Calculations with Stillinger-Weber in LAMMPS 22 Jul 2025 are carried out at several values of the biaxial strain in the (0001) plane until the density of Zn2SeS (P3m1) lies within 0.01 g/cm³ of 4.65 g/cm³. Only the settings 0, +1, +2 and +3 % may be used for the runs.

Starting at 0 %, one obtains 4.70 g/cm³. The search has so far produced a value that is too high. Because stretching a crystal usually lowers its density, it proceeds to +2 %, where the result is 4.59 g/cm³. The straight line through the two most recent results meets the target at about +0.9 %. The nearest possible setting is +1 %, and it gives 4.65 g/cm³. The result meets the target within the tolerance, and the search stops here, after three runs.